**Finding the biaxial strain in the (0001) plane at which WMoS4 (R3m) reaches a target volume per atom**

Using MACE 0.3.16 with MACE-MPA-0+D3(BJ), we search for the biaxial strain in the (0001) plane that gives WMoS4 (R3m) a volume per atom of 17.3 Å³, accepting any result within 0.1 Å³ of this value. Runs are available at -2.4, -1.2, 0, +1.2 and +2.4 % and at no other setting.

Starting at 0 %, we obtain 17.6 Å³.

As the current result is too high and stretching a crystal usually gives it more volume, the search continues on the side this indicates, with -2.4 %. That run gives 17.0 Å³.

A straight line through the last two runs reaches the target at about -1.2 %. The nearest available setting is -1.2 %, and there the calculation gives 17.3 Å³.

The result therefore agrees with the target of 17.3 Å³ within the tolerance, and no further runs are needed.